## The strain normal to the plane of TiSi2C3 (I-4m2) as a function of biaxial strain in the (001) plane: search for the target value

At which biaxial strain in the (001) plane does the strain normal to the plane of TiSi2C3 (I-4m2) come to -1.142 %, within 0.200 %? This is answered by PBE calculations carried out in CP2K. Only -2, -1, +1 and +2 % are supported as settings for new runs.

A first run is made at +2 %, giving -1.618 %. It is known that a crystal that is stretched in a plane usually gets thinner across it. With the current value too low, -1 % was therefore chosen next, and 0.773 % was obtained.

The linear estimate based on the last two runs is +1.4 %. Taking the nearest available setting, +1 %, yields -0.796 %. No setting meets the target. The target of -1.142 % lies between the results for the neighbouring settings +1 % and +2 %, but neither result is within the tolerance. The closest is +1 %, with -0.796 %. A straight-line interpolation between the two reaches the target at about +1.4 %.